The target is a mean nearest-neighbour distance of 2.75 Å for Ba2CuAuAs2 (P-6m2), with a tolerance of 0.01 Å. The setting varied is pressure. Each run is a PBEsol calculation in GPAW. No setting other than 0, 2, 4, 6 and 8 GPa is open for a run.

Starting at 4 GPa gives a value of 2.79 Å.

A value that is too high calls for a change of setting. It is known that pressure usually brings the atoms closer together. This points to 8 GPa. With 8 GPa, the value is 2.75 Å. The search ends here, after two runs. The result is within the tolerance.